Si2GeC (Pmn2_1): finding the biaxial strain in the (001) plane that gives the wanted volume per atom

We look for the biaxial strain in the (001) plane at which the volume per atom of Si2GeC (Pmn2_1) reaches 14.807 Å³, within 0.020 Å³, and answer this with PBEsol calculations in Quantum ESPRESSO. At present the workflow accepts just the settings -0.75, 0, +0.75 and +1.5 %.

We start at 0 % and get 14.672 Å³. The last run leaves the value too low. It is known that stretching a crystal usually gives it more volume. Accordingly, the next run takes +1.5 %, giving 14.925 Å³. A straight line through the last two runs reaches the target at about +0.80 %. The nearest available setting is +0.75 %, and it gives 14.800 Å³. The value is close enough to 14.807 Å³, so no further runs follow.